The task is to find the share of Mg replaced by Cd that brings the volume per atom of MgAg (CsCl type) to 18.545 Å³, within 0.040 Å³, using PBE in Quantum ESPRESSO 7.5. Our options for the calculation are 0, 33.3, 66.7 and 100 %. Any answer has to be one of these.

We start at 66.7 % and get 19.012 Å³. Higher than we want. A single run can't show the direction, so we take 100 % next and get 19.328 Å³. We stepped away from the target there. On the other side, at 33.3 %, the result is 18.719 Å³. A straight line through the last two runs hits the target at about 14 %. The nearest available setting is 0 %, and there we get 18.520 Å³. This one meets the target, since 0 % gives 18.520 Å³, and we needed four runs to get there.